### Al3B5N8 (Imm2): finding the pressure that gives a chosen minimum direct gap

Using rev-vdW-DF2 in VASP, I searched for the pressure that brings the minimum direct gap of Al3B5N8 (Imm2) to 2.28 eV, within 0.01 eV. Runs can be done at 0, 1.5, 3 and 4.5 GPa and at no other setting.

I started at 0 GPa, which gave 2.36 eV. My first run used a setting at one end of the available range, and its value was already too high. That left only the settings on one side, so I ran 1.5 GPa next, which gave 2.31 eV. Drawing a straight line through the last two results, I expected the target near 2.4 GPa. The closest setting I could use was 3 GPa, which gave 2.28 eV. Since this lies within the tolerance, no further runs were needed. The search took three runs in total.

All runs mentioned so far are listed below in the order in which they were run.

| pressure (GPa) | minimum direct gap (eV) |
|---|---|
| 0 | 2.36 |
| 1.5 | 2.31 |
| 3 | 2.28 |